### A crystal among crystals that contain phosphorus with the target mean nearest-neighbour distance

I went looking among 16 crystals that contain phosphorus for one with a mean nearest-neighbour distance of 2.14 Å (tolerance 0.04 Å), running Quantum ESPRESSO with PBE on one candidate after another.

I already had the mean atomic mass for all of them:

| candidate | structure | mean atomic mass (u) |
|---|---|---|
| In3SbAsP | Cm | 95.4 |
| LiIr6P4 | P-6m2 | 116.7 |
| Ga3P2N | Cc | 47.5 |
| Ga3InSbP3 | Pmm2 | 67.3 |
| Al4SbPN2 | Pm | 36.1 |
| Sc4PClO4 | C2/m | 31.0 |
| KPb2PCl2 | P-6m2 | 92.6 |
| La4SbP3 | Pm-3m | 96.3 |
| AlB4PN4 | R3m | 15.7 |
| Cs4VInP4 | I222 | 82.1 |
| In8P3N5 | P3m1 | 67.6 |
| Ga2In2Sb2AsP | Pm | 89.8 |
| LuScP2 | P4/mmm | 70.5 |
| AlGa4P5 | Imm2 | 46.1 |
| SrPbP | P-6m2 | 108.6 |
| MgCuPCl | Pmm2 | 38.6 |

Earlier results for crystals that contain phosphorus show that those with a higher mean atomic mass mostly have a larger mean nearest-neighbour distance, so I used that to guide my choice.

The first candidate was Cs4VInP4. Its mean nearest-neighbour distance is 2.79 Å.

Too high. Next I took Sc4PClO4, whose mean atomic mass is lower (31.0 u), and got 2.15 Å.

So this is the crystal I was looking for, and I stopped after two runs.